A volume per atom of 18.88 Å³, within 1.00 Å³, is the target of this search among 12 crystals with the zinc-blende structure. For each candidate, the volume per atom is obtained from a separate r2SCAN+rVV10 calculation in the unnamed plane-wave code.

The candidates are listed below together with their mean atomic mass, which is known beforehand.

| candidate | mean atomic mass (u) |
|---|---|
| BeS | 20.5 |
| ZnS | 48.7 |
| InP | 72.9 |
| MgSe | 51.6 |
| GaN | 41.9 |
| CdSe | 95.7 |
| BAs | 42.9 |
| SiC | 20.0 |
| BN | 12.4 |
| GaSb | 95.7 |
| NaI | 74.9 |
| CdTe | 120.0 |

Candidates are selected using a trend found in earlier results for crystals with the zinc-blende structure: those with a higher mean atomic mass mostly have a larger volume per atom. The calculation of GaN is carried out first and gives 11.31 Å³. A higher mean atomic mass is sought in the next candidate because the last result lies below the target. This leads to InP, with 72.9 u, which gives 25.50 Å³. Drawing a straight line through the last two points, the target should sit near a mean atomic mass of 58.4 u. MgSe is nearest among those left, with 51.6 u, and comes out at 26.04 Å³. The result for MgSe moved away from the target, contrary to the rule of thumb, which shows that the mean atomic mass is not the only factor. The search is continued. A lower mean atomic mass is sought in the next candidate because the last result lies above the target. This leads to BAs, with 42.9 u, which gives 13.59 Å³. From the last two results, a linear estimate points to a mean atomic mass of roughly 46.6 u. Among those left, ZnS is closest with 48.7 u. It returns 19.34 Å³. With this result inside the tolerance, the crystal is identified as the one sought, after five runs.